For SnPbTeSe (P4/mmm), the aim is a uniaxial stress of 1.737 GPa, within 0.400 GPa, and the quantity to be varied is the strain along [001] under uniaxial stress. The calculations were carried out at the PBEsol level in VASP 6.6.1. Calculations are, however, available only at -3, -1.5, +1.5 and +3 %, so the answer must be drawn from these settings alone.

At +3 %, the calculation yields 3.278 GPa. Because more stretching needs more tensile stress, a value that is too high indicates which side of the range to explore. The next run, at +1.5 %, yields 1.802 GPa. This agrees with the target of 1.737 GPa to within the tolerance, and the search ends after two runs.